At what pressure does SiS2 (P2_1/c) reach a maximum zone-centre phonon frequency without LO shift of 574.8 cm⁻¹, within 1.0 cm⁻¹? Calculations with rVV10 in the unnamed code can answer that, as follows. Runs can be set up at 0, 2, 4 and 8 GPa, but not at any setting other than these.

The first calculation is at 0 GPa and yields 569.3 cm⁻¹. At an end of the range, the first value was too low. There is nothing further out to try, so the search steps inward to 4 GPa, where the value is 581.0 cm⁻¹. A linear estimate based on the last two runs suggests 1.9 GPa. The closest setting is 2 GPa, and the calculation there gives 575.1 cm⁻¹. That counts as a match for the target, and the search is finished after three runs.